Which of these 9 crystals that contain selenium has a Young's modulus of 36.83 GPa, within 0.70 GPa? To find out, I calculate the Young's modulus for one candidate at a time with HSE06+D3 in VASP.

Here is the mean nearest-neighbour distance of each candidate, as known from earlier calculations:

| candidate | structure | mean nearest-neighbour distance (Å) |
|---|---|---|
| Zr2Se3S | P-3m1 | 2.630 |
| Al2TeSe | P3m1 | 2.542 |
| ZrSe2 | CdI2 type | 2.683 |
| Zr2SeS3 | P-3m1 | 2.577 |
| ZrSeS | P2/m | 2.598 |
| Al2SeS | Cm | 2.352 |
| SeCO | R3m | 1.340 |
| ScSiSe3 | P-31m | 2.363 |
| Ga2TeSe | P3m1 | 2.506 |

The choice was guided by earlier results for crystals that contain selenium, where those with a larger mean nearest-neighbour distance mostly had a higher Young's modulus.

I started with Zr2Se3S, which gave 46.95 GPa. Too high, so the search moved to a smaller mean nearest-neighbour distance. The next candidate, ScSiSe3 with 2.363 Å, gave 37.43 GPa. That matches the target of 36.83 GPa within the tolerance, so this is the crystal I was looking for. It took two runs to find it.